The task is to find a crystal with a longitudinal speed of sound of 5.1 km/s, within 0.1 km/s, among 10 crystals of space group P3m1. The longitudinal speed of sound of each candidate is computed separately with SevenNet-0 in SevenNet.

Values of mean nearest-neighbour distance for the candidates, known from earlier calculations, are given in the table.

<table>
<tr><th>candidate</th><th>mean nearest-neighbour distance (Å)</th></tr>
<tr><td>AlCoCu</td><td>2.51</td></tr>
<tr><td>Zn5HgSe2S4</td><td>2.39</td></tr>
<tr><td>In2NiAuPd2</td><td>2.71</td></tr>
<tr><td>MgZnCd2O4</td><td>2.07</td></tr>
<tr><td>ZrHfMoN3</td><td>2.22</td></tr>
<tr><td>Ta2NbVC2</td><td>2.14</td></tr>
<tr><td>TiTaNb2Co8</td><td>2.49</td></tr>
<tr><td>ZnCd2HgTe4</td><td>2.80</td></tr>
<tr><td>ZnHgSe2</td><td>2.55</td></tr>
<tr><td>CdSiCS</td><td>2.09</td></tr>
</table>

In earlier results for crystals of space group P3m1, crystals with a larger mean nearest-neighbour distance mostly have a lower longitudinal speed of sound. This rule, which applies to crystals of space group P3m1, directs the search.

The first run concerns Zn5HgSe2S4 and gives 4.2 km/s.

This is too low, so a crystal with a smaller mean nearest-neighbour distance is tried next: ZrHfMoN3, whose mean nearest-neighbour distance is 2.22 Å. It gives 4.8 km/s.

From the last two results, a linear estimate gives a mean nearest-neighbour distance of roughly 2.14 Å. Among the candidates left, Ta2NbVC2 is nearest with 2.14 Å. The result is 5.1 km/s.

This is the required crystal. The search took three runs.